There are 9 crystals of space group I4mm to choose from. We want a Fermi velocity of 9.6 ×10⁵ m/s, with a tolerance of 0.3 ×10⁵ m/s. SIESTA 5.4.2 computes one candidate at a time with PBE.

Earlier calculations give the mean nearest-neighbour distance of each candidate. The table lists these values.

\begin{tabular}{lr}
\hline
candidate & mean nearest-neighbour distance (Å) \\
\hline
AlCuSn & 2.73 \\
MoSiC & 2.27 \\
CuAgSn & 2.81 \\
WSiGe & 2.66 \\
TiAlCu & 2.63 \\
TaSiGe & 2.74 \\
TiNiCu & 2.55 \\
AlNiCu & 2.49 \\
AlCuRu & 2.56 \\
\hline
\end{tabular}

Among crystals of space group I4mm, a larger mean nearest-neighbour distance mostly goes with a higher Fermi velocity. Earlier results show this. We use it to pick the next candidate.

The first candidate is AlNiCu. Its Fermi velocity comes out as 6.2 ×10⁵ m/s. The value falls short of the target. We pick a larger mean nearest-neighbour distance. WSiGe has 2.66 Å and yields 4.7 ×10⁵ m/s. The value for WSiGe moved further from the target. The tendency with mean nearest-neighbour distance does not hold here. The search proceeds. Since the value falls short of the target, TaSiGe follows, with a larger mean nearest-neighbour distance (2.74 Å) and a result of 7.8 ×10⁵ m/s. Draw a straight line through the last two points. It meets the target near a mean nearest-neighbour distance of 2.79 Å. CuAgSn is closest, at 2.81 Å, and yields 9.8 ×10⁵ m/s. This matches the target of 9.6 ×10⁵ m/s. The crystal sought is found after four runs.